Which of 9 crystals of space group I4/mmm has a volume per atom of 17.953 Å³, within 0.400 Å³? The volume per atom is calculated for one candidate at a time with SevenNet-0 in SevenNet.

The candidates and their mean atomic mass, which is already known, are given below.

| candidate | mean atomic mass (u) |
|---|---|
| Sc3In2N5 | 43 |
| TlCu2Se2 | 98 |
| CoCu8 | 63 |
| Ta2NbC3 | 82 |
| NdPd2Si2 | 83 |
| SrMg2Sn2S5 | 53 |
| Na2HgO2 | 56 |
| Mg5Zn2O7 | 26 |
| Zr2GeO6 | 39 |

Previous calculations on crystals of space group I4/mmm show that a larger volume per atom is mostly found together with a higher mean atomic mass. The next candidate is chosen with this in mind.

The search starts with Ta2NbC3, and the result is 11.316 Å³. The result is too low, so a crystal with a higher mean atomic mass is taken next: TlCu2Se2, with a mean atomic mass of 98 u. It gives 21.382 Å³. The value lies above the target. Moving to a lower mean atomic mass, the next choice is NdPd2Si2 (mean atomic mass: 83 u), with the result 17.971 Å³. This is the crystal that was sought, and the search ends here.